We look for the pressure at which NbAlRu2 (Heusler) has a lattice parameter a of 6.077 Å, within 0.004 Å, using PBEsol in VASP. Keep in mind that runs can be done only at 0, 3, 6, 9 and 12 GPa.

At 12 GPa, the first result is 6.035 Å. Because pressure usually shortens the lattice parameters, a value that is too low calls for 9 GPa next. This run gives 6.056 Å. A straight line through the two latest results hits the target at about 6.0 GPa. The closest setting is 6 GPa, with a result of 6.077 Å. The result lies within the tolerance, and the search is done after three runs.

For reference, here are all the runs in the order they were carried out.

| pressure (GPa) | a (Å) |
|---|---|
| 12 | 6.035 |
| 9 | 6.056 |
| 6 | 6.077 |